Effect of strain along [110] under uniaxial stress on the volume per atom of BaFe2AsP (I4mm)

The aim is the strain along [110] under uniaxial stress giving BaFe2AsP (I4mm) a volume per atom of 18.178 Å³, within 0.010 Å³, found by PBEsol calculations in VASP 6.6.1. Values exist only at 0, +1.2, +2.4 and +3.6 %, with no intermediate settings.

The first run, at 0 %, gives 18.006 Å³. The result is too low, and because stretching a crystal usually gives it more volume, the correction points toward +1.2 %. The run there gives 18.090 Å³. A linear estimate places the target at about +2.5 %. The run at the nearest setting, +2.4 %, yields 18.177 Å³. As this lies within the tolerance, no further runs are needed. The search took three runs.